# Shear modulus as a selection criterion within crystals of space group R3m

We searched 12 crystals of space group R3m for one with a shear modulus of 80.84 GPa, to within 3.00 GPa. Candidates were calculated one after the other with PET-OMat-S in UPET. The table below gives the volume per atom for each candidate, as obtained in earlier calculations.

\begin{tabular}{lr}
\hline
candidate & volume per atom (Å³) \\
\hline
AlIn4As2P3 & 26.459 \\
Y2Ni2BiSb & 22.051 \\
Mg4Cu4Se3S5 & 21.539 \\
Cd5TeSe2S2 & 29.566 \\
In4AsP2N & 24.475 \\
CdSnSbP & 31.280 \\
K4ZnSeC & 32.413 \\
ZrHf4CN4 & 11.949 \\
Sc2Ni2SnTe & 19.218 \\
NaZrS2 & 20.290 \\
CoCuPt2 & 13.805 \\
TiCoPt3Si10 & 15.707 \\
\hline
\end{tabular}

In earlier results for crystals of space group R3m, the volume per atom and the shear modulus mostly move in opposite directions, so that a larger volume per atom goes with a lower shear modulus. We use this to pick candidates.

The first candidate is Mg4Cu4Se3S5, whose shear modulus comes out as 8.35 GPa. This is too low, so the next candidate should have a smaller volume per atom. We chose ZrHf4CN4, with a volume per atom of 11.949 Å³, which gives 144.97 GPa. A straight line through the last two results puts the target at a volume per atom of about 16.451 Å³. Of the candidates left, TiCoPt3Si10 comes nearest (15.707 Å³), and it gives 39.20 GPa. From the last two results, a straight line suggests a volume per atom of about 14.228 Å³. The nearest candidate still available is CoCuPt2, with 13.805 Å³, and its result is 80.75 GPa. This crystal therefore meets the requirement, and no further candidates need to be calculated.